Here, 11 films with (110) faces are candidates. One of them should have a surface energy of 0.393 J/m², within 0.040 J/m². The candidates are calculated one by one with SevenNet-0+D3(BJ), using SevenNet. Earlier calculations give the following values of mean nearest-neighbour distance for the candidates.

| candidate | crystal structure | film | mean nearest-neighbour distance (Å) |
|---|---|---|---|
| Ba3ZnN2O(110) | P4/mmm | 14.4 Å | 2.2827 |
| BeO(110) | P4_2/mnm | 11.4 Å | 1.5458 |
| CsF(110) | rock salt | 6.3 Å | 2.9660 |
| SrO(110) | rock salt | 9.0 Å | 2.4672 |
| Y2Si2O7(110) | C2/m | 10.8 Å | 1.7443 |
| CdSe(110) | zinc blende | 10.7 Å | 2.6259 |
| GaSb(110) | zinc blende | 6.4 Å | 2.6345 |
| GaCuSe2(110) | I-42d | 4.0 Å | 2.3607 |
| GaCuTe2(110) | I-42d | 8.5 Å | 2.5529 |
| RbI(110) | CsCl type | 12.3 Å | 3.7770 |
| AlAs(110) | zinc blende | 8.1 Å | 2.4297 |

Earlier results for films with (110) faces show that those with a larger mean nearest-neighbour distance mostly have a lower surface energy. This is used to guide the choice. The first choice is RbI(110), with a result of 0.191 J/m². Too low a value is found. Next comes CsF(110), whose mean nearest-neighbour distance is smaller, at 2.9660 Å. The result is 0.413 J/m². This crystal meets the requirement. The search is finished after two runs.